H15C7N2ClO4 (P1): setting the volume per atom by changing the pressure

The target is a volume per atom of 7.599 Å³ for H15C7N2ClO4 (P1), with a tolerance of 0.050 Å³. The pressure is varied, and each setting is calculated with rVV10 in the unnamed plane-wave code. Only the values 0, 1, 2, 3 and 4 GPa can be sampled in the calculations.

At 0 GPa, the first run gives 8.258 Å³. The value so far is too high. We know that pressure lowers the volume per atom. The next run therefore used 1 GPa. It gave 7.881 Å³. The last two runs, joined by a straight line, point to about 1.7 GPa. At 2 GPa, the nearest available setting, the result is 7.610 Å³. This result lies close enough to the target of 7.599 Å³. The search stops after three runs.